Searching among crystals that contain zirconium for a particular formation energy

The task: find among 12 crystals that contain zirconium one whose formation energy is -3.489 eV/atom, within 0.100 eV/atom. I worked through the candidates one at a time with r2SCAN in the unnamed plane-wave code.

For each candidate, the mean nearest-neighbour distance is known from earlier calculations. Here are the values.

| candidate | mean nearest-neighbour distance (Å) |
|---|---|
| ZrHfSiC (P4/mmm) | 2.5162 |
| Zr3Al3NiCu2 (P-62m) | 2.5710 |
| ZrNi2Sn (P6_3/mmc) | 2.6112 |
| Ba2ZrNbO6 (Fm-3m) | 2.2238 |
| Zr2Ag (I4/mmm) | 3.0240 |
| Zr3NbSi4 (Pmmm) | 2.6791 |
| ZrVSi2 (Pmmm) | 2.6457 |
| ScZrAgHg5 (Amm2) | 2.9787 |
| ZrNi4Cu (F-43m) | 2.4788 |
| Zr3Al3Cu2Pt (P-62m) | 2.6151 |
| ZrIn3N4 (Pm-3m) | 2.3417 |
| BaCaZr2O6 (Amm2) | 2.1571 |

In earlier results for crystals that contain zirconium, a larger mean nearest-neighbour distance is mostly paired with a higher formation energy. I used that pattern to decide which candidate to try. I began with Zr2Ag and got -0.108 eV/atom. The result is above the target, so I picked Ba2ZrNbO6, whose mean nearest-neighbour distance is smaller at 2.2238 Å. It gives -3.340 eV/atom. A linear estimate points to a mean nearest-neighbour distance of roughly 2.1869 Å. Among the remaining crystals, BaCaZr2O6 is closest at 2.1571 Å, and its result is -3.520 eV/atom. That meets the target of -3.489 eV/atom, so this crystal is the one.